Searching crystals that contain strontium for a chosen maximum zone-centre phonon frequency without LO shift

Which of 13 crystals that contain strontium has a maximum zone-centre phonon frequency without LO shift of 352.00 cm⁻¹, within 20.00 cm⁻¹? The maximum zone-centre phonon frequency without LO shift is calculated for one candidate at a time with PBEsol in VASP.

Each candidate's mean nearest-neighbour distance is known from earlier calculations. The values are:

```
candidate          mean nearest-neighbour distance (Å)
Sr2BiSbO6 (C2/m)                                 2.135
SrTiN2 (P4/nmm)                                  2.068
BaSrI2F2 (P2_1/m)                                2.714
SrRu2P2 (I4/mmm)                                 2.500
SrGaSn (P6_3/mmc)                                2.919
Sr2TiPbO6 (I4/m)                                 2.099
Sr2CuAuO4 (C2/m)                                 2.082
SrCdAsCl (Pmm2)                                  2.870
Sr2BN2Cl (R-3m)                                  2.024
SrZrCO (P3m1)                                    2.153
SrCaPI (P4/mmm)                                  3.059
Sr2PtTeO6 (C2/m)                                 2.059
BaSrZr2O6 (R3m)                                  2.208
```

For crystals that contain strontium, earlier results give a useful rule: when the mean nearest-neighbour distance is larger, the maximum zone-centre phonon frequency without LO shift is mostly lower. The choice below follows this rule.

We start with SrGaSn, which gives 196.88 cm⁻¹.

This is too low, so the next candidate should have a smaller mean nearest-neighbour distance. We take BaSrI2F2, whose mean nearest-neighbour distance is 2.714 Å. It gives 347.46 cm⁻¹.

The result lies within the tolerance around the target, which makes this crystal the answer to the search.